## Selecting among crystals of four elements by formation energy

The question is which of 12 crystals of four elements has a formation energy of −1.0028 eV/atom, within 0.1000 eV/atom. The formation energy is calculated with r2SCAN in VASP 6.6.1, one candidate at a time. Values of the mean nearest-neighbour distance, known from earlier calculations, are given for each candidate in the table below.

```
candidate              mean nearest-neighbour distance (Å)
CoNi5Ir2Si8 (Pm)                                      2.29
WMoSO3 (Amm2)                                         2.04
LaYAl2O6 (P-3m1)                                      1.94
NaSrIn3P4 (P-43m)                                     2.65
Ba2InOsO6 (Fm-3m)                                     2.18
Al4Sb2PN (R3m)                                        2.30
Ba3SrTa2O9 (P6_3/mmc)                                 2.16
Ti2Cu5AgW2 (P4mm)                                     2.59
Rb2LiSbI6 (Fm-3m)                                     3.21
ScNbPb2O6 (P4/mmm)                                    2.14
NiCuAu2Sn2 (Immm)                                     2.68
TaMo2Si5Ge (Cm)                                       2.62
```

The choice is guided by earlier results for crystals of four elements: in these, a larger mean nearest-neighbour distance mostly comes with a higher formation energy.

The search opens with NiCuAu2Sn2, at −0.0773 eV/atom. Since the result exceeds the target, the next choice is CoNi5Ir2Si8, whose mean nearest-neighbour distance of 2.29 Å is smaller. It yields −0.5399 eV/atom. This is too high, so a crystal with a smaller mean nearest-neighbour distance is next: ScNbPb2O6, with 2.14 Å. It gives −2.5162 eV/atom. The next candidate, Ba2InOsO6, has a larger mean nearest-neighbour distance of 2.18 Å, chosen because the last result was too low. Its result is −2.2357 eV/atom. At this point the search is closed without a result. Its guiding rule and the values obtained so far require mean nearest-neighbour distance between 2.18 Å and 2.29 Å. The untried candidates all lie outside this window. The nearest computed value was CoNi5Ir2Si8's, at −0.5399 eV/atom.